To identify the biaxial strain in the (010) plane giving a density of 14.693 g/cm³ (tolerance 0.030 g/cm³) for WMo (Cmmm), we performed PET-OMat-S calculations in UPET 0.3.1 at several settings. Runs are available at -2, -1, 0, +1 and +2 % and at no other settings.

The initial setting of 0 % results in 14.533 g/cm³. The current value is too low. As stretching a crystal usually lowers its density, the appropriate next setting is -1 %, and this yields 14.700 g/cm³.

This meets the target within the tolerance, and the search is therefore complete. An interpolation of the results places the exact target of 14.693 g/cm³ at about -0.96 %.